# Searching crystals of three elements for a target formation energy

Among 11 crystals of three elements, we look for a formation energy of −1.0032 eV/atom within 0.0500 eV/atom, computing each candidate with PBEsol in VASP 6.6.1.

Each candidate comes with a known mean atomic mass, as listed here:

```json
[
  {"candidate": "NbWO4", "structure": "Cmmm", "mean atomic mass (u)": 56.79},
  {"candidate": "Ag2AuCl3", "structure": "P-3m1", "mean atomic mass (u)": 86.51},
  {"candidate": "Mg5Cd2Se7", "structure": "Immm", "mean atomic mass (u)": 64.22},
  {"candidate": "TaNbGa6", "structure": "C2/m", "mean atomic mass (u)": 86.52},
  {"candidate": "Sb2TeS2", "structure": "I4/mmm", "mean atomic mass (u)": 87.05},
  {"candidate": "InCo3O6", "structure": "R3", "mean atomic mass (u)": 38.76},
  {"candidate": "Ga2AsN", "structure": "Pmn2_1", "mean atomic mass (u)": 57.09},
  {"candidate": "KLaBi", "structure": "Imm2", "mean atomic mass (u)": 129.00},
  {"candidate": "Hf3TiC4", "structure": "Pm-3m", "mean atomic mass (u)": 78.92},
  {"candidate": "Ga2InAs3", "structure": "I-4m2", "mean atomic mass (u)": 79.84},
  {"candidate": "AgRu3Si2", "structure": "P6/mmm", "mean atomic mass (u)": 77.88}
]
```

Earlier results indicate that, among crystals of three elements, the formation energy is mostly higher when the mean atomic mass is higher. We let this guide the search.

We start with KLaBi. The calculation gives −0.4034 eV/atom. Since the result is too high, we go to a lower mean atomic mass: Sb2TeS2, at 87.05 u, gives −0.0601 eV/atom. For Sb2TeS2 the value moves the wrong way. The mean atomic mass guides the search only in part, and we continue. To lower the result, we pick NbWO4, whose mean atomic mass is lower at 56.79 u. The calculation gives −2.2900 eV/atom. A linear estimate from the last two results places the target near a mean atomic mass of 74.25 u. We take AgRu3Si2, the closest remaining candidate at 77.88 u, and obtain 0.1419 eV/atom. A straight line through the last two results puts the target at a mean atomic mass of about 67.95 u. Among the remaining candidates Mg5Cd2Se7 comes nearest (64.22 u), and it gives −1.0244 eV/atom. With its value inside the tolerance around the target of −1.0032 eV/atom, this crystal completes the search after five runs.